## Finding the biaxial strain in the (001) plane that gives Ni3Ag3Sn2 (Pm) a target mean nearest-neighbour distance

The aim of this search is to find the biaxial strain in the (001) plane at which the mean nearest-neighbour distance of Ni3Ag3Sn2 (Pm) reaches 2.639 Å, within 0.001 Å. Each run is a PBE calculation in VASP 6.6.1. Calculations are possible at 0, +1.2, +2.4 and +3.6 %. Settings in between these values are not covered.

The first run, at +1.2 %, gives 2.632 Å. The current result is too low. Since stretching a crystal usually moves its atoms apart, the next setting is chosen on the side that corrects this, which is +3.6 %. It gives 2.639 Å. This value matches 2.639 Å within the tolerance, which ends the search.